# Exercise: setting the volume per atom of AlGaAu6F12 (R-3m) by changing the pressure

At which pressure does the volume per atom of AlGaAu6F12 (R-3m) reach 11.91 Å³, within 0.10 Å³? We answer this with PBEsol calculations in Quantum ESPRESSO. Keep in mind that runs exist for 0, 5, 10 and 20 GPa only.

We start at 0 GPa and get 13.94 Å³. The current value is too high. We know that pressure lowers the volume per atom. That points to 5 GPa as the next setting, and it gives 13.23 Å³.

The linear estimate from the last two runs is about 14.3 GPa. Of the available settings, 10 GPa is nearest. It gives 12.69 Å³. A linear estimate based on the last two runs points to about 17.2 GPa. We take the nearest available setting, 20 GPa, which gives 11.89 Å³. That meets the target of 11.91 Å³ within the tolerance, and the search ends.